## The lattice parameter b of Ta2O5 (Pmmn) as a function of share of Ta replaced by V

This section determines the share of Ta replaced by V at which the lattice parameter b of Ta2O5 (Pmmn) reaches 12.943 Å, within 0.010 Å. The answer is obtained from HSE06 calculations in the unnamed plane-wave code. The available runs are restricted to the settings 0, 6.25, 12.5 and 25 %.

The first run, at 6.25 %, gives 12.918 Å. This is below the target, and a single run does not show in which direction to move. A second run is therefore made at 12.5 %. It gives 12.823 Å. The last step led away from the target, so the search turns to the other side, at 0 %, which yields 12.983 Å. Neither 0 % nor 6.25 %, which are neighbours among the available settings, gives a result within the tolerance, although the target of 12.943 Å lies between them. The nearest is 6.25 % with 12.918 Å. Interpolating linearly, the target would be reached at about 3.8 %.